Here is a search problem. For In2AsP (R3m), at which share of P replaced by N does the density come to 5.44 g/cm³ within 0.05 g/cm³? The runs use PBEsol in the unnamed code. For this exercise, a calculation can be done at 0, 25, 50, 75 and 100 %, but not in between or beyond these values.

Run one is at 100 % and yields 6.23 g/cm³.

We began at one end of the range and got a value above the target. The search can only continue in one direction now. Trying 50 % gives 5.68 g/cm³.

Drawing a straight line through the last two points, we expect the target near 28 %. We run the closest setting, 25 %, and get 5.44 g/cm³.

We are within the tolerance now, and the search stops.